# Finding the biaxial strain in its plane that gives Al2SeS (single layer) a chosen minimum direct gap

The aim is to find the biaxial strain in its plane at which Al2SeS (single layer) has a minimum direct gap of 2.558 eV, to within 0.006 eV. Each trial setting is calculated with PBEsol using Quantum ESPRESSO. Runs are available at 0, +1, +2 and +3 % and at no other settings.

At 0 %, the starting point, the calculation yields 2.629 eV. With the first run at a limit of the range and its value too high, the remaining choices all lie on one side. The run at +1 % yields 2.595 eV. Drawing a straight line through the last two points puts the target near +2.1 %. We run the closest available setting, +2 %, and obtain 2.556 eV. That is within the tolerance, and the search stops here, after three runs in total.